Runs with MACE-MPA-0 in MACE 0.3.16 are used to pin down the strain along [1-100] under uniaxial stress at which the volume per atom of Co5Pd (P-3m1) equals 11.717 Å³, to within 0.007 Å³. The set-up allows -2.4, -1.6, -0.8 and 0 % only, so any answer has to come from one of these.

At 0 % the calculation returns 11.807 Å³. Current result too high. Physically, stretching a crystal usually gives it more volume. That points towards −0.8 %, which returns 11.768 Å³.

By a linear estimate the target sits at about −1.85 %, so the next run is at the nearest available setting, −1.6 %. Result: 11.733 Å³. That step helped but fell short, and the next run goes on to −2.4 %. Result: 11.700 Å³. Search ends without a match. The target of 11.717 Å³ falls between the results for −2.4 % and −1.6 %, adjacent settings, and both miss by more than the tolerance. Best available: −1.6 %, giving 11.733 Å³. Linear interpolation puts the target at roughly −1.99 %.